### The minimum direct gap of crystals that contain magnesium and the search for a target value

Which of 10 crystals that contain magnesium has a minimum direct gap of 1.5 eV, within 0.1 eV? To answer this, we run SCAN calculations in GPAW 26.7.0, one candidate at a time. For the geometry, we rely on a prior relaxation with PBE.

Before the search, we collect the known mean atomic mass of every candidate in a table.

```
candidate	mean atomic mass (u)
Mg3CdSe2S2 (P3m1)	51
Mg3HgSeS3 (P3m1)	56
MgO (rock salt)	20
SrMg2Sb2 (P-3m1)	76
Mg2GeSnO6 (R3)	34
MgHgSe2 (P6_3mc)	96
MgZnSe2 (P6_3mc)	62
MgCdSeS (P3m1)	62
CaMgAsBr (Pmm2)	55
MgPbSeS (R3m)	86
```

To choose the next candidate, I rely on earlier results for crystals that contain magnesium: those with a higher mean atomic mass mostly have a smaller minimum direct gap. The first candidate is MgZnSe2, and its minimum direct gap is 2.0 eV. Because the result is too high, we move to a higher mean atomic mass and choose SrMg2Sb2 (76 u). Its result is 2.0 eV. This is above the target, so we pick a crystal with a higher mean atomic mass next: MgPbSeS, with a mean atomic mass of 86 u. It gives 1.5 eV. The result for MgPbSeS, 1.5 eV, meets the target, and we stop after three runs.